### Reaching a wanted minimum direct gap in GaP (wurtzite) by adjusting the biaxial strain in the (0001) plane

For GaP (wurtzite), we look for the biaxial strain in the (0001) plane that brings the minimum direct gap to 1.40 eV, allowing a deviation of 0.03 eV, and we do so by running PBEsol calculations in the unnamed plane-wave code. The calculations, however, can be carried out only at -1.5, -0.75, 0, +0.75 and +1.5 %, so any answer has to come from among these settings.

Our first run is made at 0 % and returns 1.29 eV. The value is below the target, but from one run alone we cannot tell in which direction to go. A second run at +0.75 % gives 1.16 eV. By a linear estimate from the last two runs, the target should lie at about -0.63 %. The run at -0.75 %, the nearest setting available, gives 1.42 eV. The result therefore lies close enough to the target of 1.40 eV, and we stop after three runs.